NbN (WC type) and thickness of a film with (11-20) faces: a step-by-step search for a wanted mean nearest-neighbour distance

Our question is at what thickness of a film with (11-20) faces the mean nearest-neighbour distance of NbN (WC type) reaches 2.152 Å, allowing a tolerance of 0.003 Å. To answer it, we run calculations with PET-OMat-S in UPET. Only 5.9, 7.3, 8.8 and 10.3 Å are available as settings for the runs, and any answer must be chosen from among them.

A first run at 5.9 Å gives us 2.112 Å. Since the first run sat at the edge of the available settings and its value was too low, all remaining candidates lie on one side. Of these, 7.3 Å comes next, and it gives 2.150 Å. That result is close enough to the target, 2.152 Å, and the search ends after two runs.